Our aim was to tune the thickness of a film with (11-20) faces until the work function of InAg2Au (P3m1) came within 0.01 eV of 4.37 eV. All runs were done in SIESTA with WC. All crystal structures come from an earlier relaxation with r2SCAN. Our choice was restricted to the settings we could actually run, which were 4.5, 6, 7.5 and 9 Å.

The first run, at 9 Å, gives 4.18 eV. The value from the first run, at the extreme setting, was too low. With only one direction left to go, we moved on to 7.5 Å. This run gave 4.22 eV. The direction was right but the step too short. At 6 Å, further along, the result is 4.29 eV. We moved in the right direction, just not far enough. Going on to 4.5 Å gives 4.37 eV. This meets the target of 4.37 eV within the tolerance, which ends the search.